Which of 11 crystals that contain selenium has a maximum zone-centre phonon frequency without LO shift of 1090.18 cm⁻¹, within 10.00 cm⁻¹? We answer this one candidate at a time. Each calculation uses SevenNet-0 in SevenNet.

The volumes per atom below are taken from earlier calculations, one per candidate.

```
candidate           volume per atom (Å³)
In2SeS (Pmn2_1)                    26.91
Mg4TeSe3 (Cm)                      28.66
TiSnPb2Se6 (Pmm2)                  30.08
Cd6TeSeS4 (P3m1)                   28.37
SnPb2Te2Se (Imm2)                  33.30
Be3HgSe2S2 (P3m1)                  18.78
Al2Se2S (Cm)                       24.66
Cd2SeSO8 (Amm2)                    14.56
Zn3SeS2 (P3m1)                     21.33
MgZn2SeS2 (P3m1)                   22.32
BeCd3Te2Se2 (P3m1)                 29.44
```

For crystals that contain selenium, volumes per atom and maximum zone-centre phonon frequencies without LO shift mostly move in opposite directions in earlier results. So a larger volume per atom points to a lower maximum zone-centre phonon frequency without LO shift. The choice follows this rule. The first calculation is for Be3HgSe2S2. It yields 598.70 cm⁻¹. The result lies below the target. So we move to a smaller volume per atom. Cd2SeSO8, with 14.56 Å³, gives 1093.88 cm⁻¹. That is the crystal we wanted. The search took two runs.